# A survey of films with (100) faces for a prescribed ionisation energy

To find a crystal with an ionisation energy of 6.4 eV, within 0.1 eV, among 15 films with (100) faces, the candidates are calculated successively with PBEsol in VASP.

Earlier calculations provide the mean nearest-neighbour distance for every candidate, as given in the following table.

| candidate | crystal structure | film | mean nearest-neighbour distance (Å) |
|---|---|---|---|
| TiSnO4(100) | I-4m2 | 5.8 Å | 1.917 |
| CuSbS2(100) | Pnma | 12.0 Å | 2.331 |
| MgZnO2(100) | Pmmn | 7.5 Å | 2.046 |
| HfCdAs2O8(100) | I-4m2 | 6.9 Å | 1.792 |
| MgSiO3(100) | Pnma | 9.9 Å | 1.791 |
| HfGeO4(100) | I-4m2 | 3.8 Å | 1.864 |
| AlInAsP(100) | Pmn2_1 | 6.1 Å | 2.416 |
| AgAuTe(100) | Cmcm | 6.6 Å | 2.667 |
| MgCd4Se4S(100) | Imm2 | 6.4 Å | 2.543 |
| GaAlSb2(100) | P-4m2 | 15.2 Å | 2.648 |
| Ga3AsP2(100) | I-4m2 | 7.8 Å | 2.351 |
| SrLaGaO4(100) | I4mm | 9.6 Å | 2.094 |
| Cu2GeSe3(100) | Imm2 | 4.0 Å | 2.317 |
| GaIn4P5(100) | Imm2 | 4.1 Å | 2.412 |
| GaAl3N4(100) | Pmn2_1 | 6.3 Å | 1.831 |

Earlier results for films with (100) faces show that those with a larger mean nearest-neighbour distance mostly have a lower ionisation energy, and this guides the choice of candidates.

The search begins with Ga3AsP2(100), whose ionisation energy is calculated to be 5.2 eV. The result lies below the target. A candidate with a smaller mean nearest-neighbour distance is therefore selected, namely TiSnO4(100), at 1.917 Å, and its calculation yields 6.4 eV. This crystal is therefore the one sought, and the search ends.